**Reaching a target formation energy in Ge2SnN4 (Pm) by varying the share of Ge replaced by Si**

At which share of Ge replaced by Si does the formation energy of Ge2SnN4 (Pm) come to 0.0243 eV/atom, within 0.0300 eV/atom? This is determined here by calculations with r2SCAN, carried out in the unnamed plane-wave code. Runs can be performed at 0, 25, 50, 75 and 100 %, and at no settings in between.

The search begins at 25 %, with a result of -0.1067 eV/atom. The value is below the target. Since one run alone does not indicate the direction, a second calculation follows at 50 %, yielding -0.3029 eV/atom. From the last two runs, a linear estimate puts the target at about 8 %. The closest setting available is 0 %, and there the result is 0.0412 eV/atom. Since this falls within the tolerance, the search is finished.